Let's search 9 crystals that contain copper for one whose volume per atom comes to 19.660 Å³, within 0.200 Å³, calculating one candidate at a time with PET-MAD-S 1.6 in UPET.

For every candidate, we already know the mean atomic mass, listed here:

```
candidate   structure  mean atomic mass (u)
Cu3AuSn4        P-3m1                 107.8
CuMo           P4/mmm                  79.7
Sr2InCu3O7       Pmmm                  45.6
Li2CuAgF4       P-6m2                  32.7
InCuAg          P-6m2                  95.4
GaInCu2O4       P-3m1                  47.0
CoCuSn2         P-3m1                  90.0
Al2CuAg           R3m                  56.3
Al4Cu3Pt       P4/mmm                  61.7
```

So for crystals that contain copper, earlier results say the mean atomic mass and the volume per atom mostly rise together. A higher mean atomic mass tends to mean a larger volume per atom, and we pick on that basis. The search opens with Al2CuAg, with a volume per atom of 15.108 Å³. This undershoots. The search turns to InCuAg, whose mean atomic mass is higher at 95.4 u. The result is 17.104 Å³. Below the target. Next is Cu3AuSn4, whose mean atomic mass is higher at 107.8 u, giving 19.707 Å³. This is the crystal that meets 19.660 Å³, and we stop.